The question is at which biaxial strain in the (100) plane the mean nearest-neighbour distance of GaInO3 (Cm) reaches 1.9715 Å, within 0.0010 Å. I answered it with PBE calculations in VASP. Keep in mind that I can only compute at -3, -1.5, 0, +1.5 and +3 %.

My first run was at 0 %, which gives 1.9773 Å. At this point the value is too high. Since stretching a crystal usually moves its atoms apart, I moved to −1.5 %, which gave 1.9710 Å. Since this is within the tolerance, I ended the search here.